**Finding a target longitudinal speed of sound among crystals of space group R-3 that contain selenium**

The question was which of 9 crystals of space group R-3 that contain selenium had a longitudinal speed of sound of 3.881 km/s, within 0.050 km/s. We calculated the longitudinal speed of sound one candidate at a time, with PET-OMAD-S in UPET 0.3.1.

For each candidate, the mean atomic mass was known in advance. The table gives it.

```
candidate,mean atomic mass (u)
Sb3Se8,90.6
AlInSe3,75.7
LiW6Se8,116.1
MgTiSe3,61.8
Li2NbSbSe6,70.2
Li2TaNbSe6,76.2
MgGeSe3,66.8
MgSiSe3,57.9
La2ZnNiSe6,87.6
```

For crystals of space group R-3 that contain selenium, earlier data linked mean atomic mass and longitudinal speed of sound. A higher mean atomic mass mostly came with a lower longitudinal speed of sound. That guided which candidate we tried.

The search began with MgSiSe3, which gave 4.875 km/s. This was too high. We picked La2ZnNiSe6, with a higher mean atomic mass of 87.6 u. The result was 3.698 km/s. Fitting a straight line to the last two results gave a mean atomic mass of about 83.0 u. The next run was on Li2TaNbSe6, with 76.2 u. The value was 3.880 km/s. The crystal matched the target. We stopped here.